**Search over biaxial strain in the (001) plane for a target mean nearest-neighbour distance of AlGa2As3 (Imm2)**

At which biaxial strain in the (001) plane does the mean nearest-neighbour distance of AlGa2As3 (Imm2) reach 2.4462 Å, within 0.0020 Å? PBEsol+D3(BJ) calculations in GPAW answer this. The entries for this crystal cover -2, -1, 0, +1 and +2 % and no other settings.

The search begins at 0 % with a result of 2.4381 Å. So far the value is too low. It is known that stretching a crystal usually moves its atoms apart. Accordingly +2 % is tried next and yields 2.4536 Å. By linear estimate from the last two runs, the target lies near +1.0 %. The run at +1 %, the closest setting available, gives 2.4458 Å. The result lies within the tolerance, and the search stops here.